Question: which of these 13 crystals that contain titanium reaches a formation energy of −0.42 eV/atom, within 0.08 eV/atom? We answer it with PBE in the unnamed code, one candidate per run. Earlier calculations give the mean nearest-neighbour distance of each candidate. The table lists them.

| candidate | mean nearest-neighbour distance (Å) |
|---|---|
| Ca2TiRuO6 (P4/mmm) | 2.0873 |
| TiWSi2 (Pmc2_1) | 2.5015 |
| Hf2TiVN4 (P2/m) | 2.1826 |
| ZrTi3Si4 (Cmc2_1) | 2.5064 |
| TiAl2Ni (Heusler) | 2.6421 |
| Ti2N2O (Cmc2_1) | 1.8567 |
| TiTa2CrW2 (C2/m) | 2.7003 |
| Ti2NbAl8 (Cm) | 2.7327 |
| TiCo3Ru3Mo (Pm) | 2.5767 |
| ZrTi2Mo3N6 (P3m1) | 2.1486 |
| Ti5SnAs6 (C2/m) | 2.6063 |
| TiFe2SnH2 (Amm2) | 1.8949 |
| TiNb (Pmmn) | 2.7471 |

For crystals that contain titanium, earlier results show that a larger mean nearest-neighbour distance mostly goes with a higher formation energy. We use this to pick the next candidate.

First we calculate TiCo3Ru3Mo. Its formation energy is −0.13 eV/atom. The result is too high. Next comes a crystal with a smaller mean nearest-neighbour distance. We take TiWSi2 (2.5015 Å) and get −0.37 eV/atom. This matches the target of −0.42 eV/atom. The search ends here.